The question is which of 14 crystals that contain vanadium has a volume per atom within 0.5 Å³ of 7.6 Å³. PBE calculations in VASP 6.6.1 are done for one candidate at a time. Known values of mean atomic mass for each candidate are given in the table.

```
candidate           mean atomic mass (u)
VMoTe4 (P-6m2)                       110
RbVO2 (P4/mmm)                        42
V3NiPb (Pm-3m)                        84
V3S (I-42m)                           46
VN2 (I4/m)                            26
CaV3 (Cu3Au type)                     48
V3MoS8 (R-3m)                         42
VSi2 (P6_422)                         36
VMoS4 (F-43m)                         46
TaV (CsCl type)                      116
BaV2 (cubic Laves)                    80
VSi2 (I4_1/amd)                       36
V2O (Pnnm)                            39
VS (NiAs type)                        42
```

Among crystals that contain vanadium, a higher mean atomic mass has mostly gone together with a larger volume per atom in earlier results, and the choice was made accordingly. The search begins with V3MoS8, which gives 19.3 Å³. Since the value is too high, the next candidate should have a lower mean atomic mass. VN2 (26 u) is chosen and gives 7.7 Å³. This is the crystal being searched for, and the search ends after two runs.